# Dependence of the strain normal to the plane of SiGe3 (R3m) on the biaxial strain in the (11-20) plane

I looked for the biaxial strain in the (11-20) plane at which the strain normal to the plane of SiGe3 (R3m) reaches -0.89 %, within 0.10 %, by calculating it with PBE in CP2K. Only -2.4, -1.2, +1.2 and +2.4 % can be used as settings.

At +1.2 %, the first calculation yields -0.45 %.

I found the value to be too high. As a crystal that is stretched in a plane usually gets thinner across it, the next setting to try was +2.4 %, and it gave -0.89 %. This is within the tolerance of the target, so I stopped the search here.